### Adjusting the pressure to set the lattice parameter b of Al5GaAs6 (Pmm2)

For Al5GaAs6 (Pmm2), the aim was to find the pressure at which the lattice parameter b came to 12.019 Å, to within 0.005 Å. This was done by calculations with PBEsol, using GPAW. Calculations could be performed at 0, 0.5, 1 and 2 GPa, and at these settings alone.

The search began at 2 GPa, where the value came out at 11.968 Å. The current result was too low. As pressure usually shortens the lattice parameters, the setting was moved to 1 GPa, where the value came out at 12.019 Å. Since the value was within the tolerance, the search concluded, having required two runs in all.